The task is to find the biaxial strain in the (001) plane that brings the band gap of Ta3NbO10 (Amm2) to 2.497 eV within 0.020 eV. I use PBEsol in VASP for each run. I can only carry out calculations at -1.6, -0.8, 0, +0.8 and +1.6 % and at no other setting.

At 0 % I obtain 2.665 eV. This is too high, and one run does not tell me which way to go, so I try +1.6 %. It gives 2.497 eV. With this I have met the target of 2.497 eV after two runs.